## The mean nearest-neighbour distance of crystals that contain lanthanum and the search for a wanted value

Which of 12 crystals that contain lanthanum has a mean nearest-neighbour distance of 2.978 Å, within 0.030 Å? To answer this, PBEsol calculations are run in VASP 6.6.1 on one candidate after another. The table below lists the candidates together with their mean atomic mass, which is already known.

```
candidate             mean atomic mass (u)
LaRuGe3 (I4mm)                       91.57
LaTi2AgO6 (P4/mmm)                   43.85
La2InSi (Amm2)                      105.18
LaGe2BiO6 (R-3m)                     58.91
LaVSO2 (P4/mmm)                      50.78
NaLaTaRuO6 (F-43m)                   53.99
La2Ti2SO5 (P4/mmm)                   48.56
LiLaAg4Ge4 (P4mm)                    86.78
Li2La2Si2Sn (Cmc2_1)                 66.65
LaMg2Pt9 (R-3m)                     161.94
NaLaAu4O8 (I-4)                      76.98
LaAlSe3 (I-4m2)                      80.56
```

Earlier results suggest a useful rule for crystals that contain lanthanum: where the mean atomic mass is higher, the mean nearest-neighbour distance is mostly larger as well. The search followed this rule in choosing candidates.

The first calculation is made for Li2La2Si2Sn and gives 2.760 Å.

The value falls short of the target, and the search therefore moves to a higher mean atomic mass. For LiLaAg4Ge4, with a mean atomic mass of 86.78 u, the result is 2.678 Å.

Against the rule of thumb, LiLaAg4Ge4 lies further from the target than the previous candidate. Evidently the mean atomic mass is not all that counts, and further candidates are considered. With the result too low, La2InSi is chosen next for its higher mean atomic mass of 105.18 u. It gives 2.961 Å.

Since this lies within the tolerance, the crystal in question is the one sought, and the search stops after three runs.